Dependence of the longitudinal speed of sound of LaPb3 (Cu3Au type) on the share of Pb replaced by Pd and search for a target value

The question addressed here is which share of Pb replaced by Pd yields a longitudinal speed of sound of 2.98 km/s for LaPb3 (Cu3Au type), within 0.06 km/s. It is answered by PBEsol calculations in VASP. Only the settings 0, 33.3, 66.7 and 100 % could be sampled in the runs.

Starting at 0 %, the calculation yields 2.83 km/s. A value that was too low was obtained at the extreme setting used first, so that only one side of the range was left to be searched. The calculation with 66.7 % gave 3.34 km/s. The straight line through the two latest values crosses the target at roughly 20 %. Accordingly, 33.3 % is chosen as the nearest available setting, and 3.15 km/s is obtained. The target of 2.98 km/s lies between the results for 0 % and 33.3 %, which are neighbouring settings, but neither result is within the tolerance. The closest is 0 %, with 2.83 km/s. Linear interpolation between the two results reaches the target at about 16 %.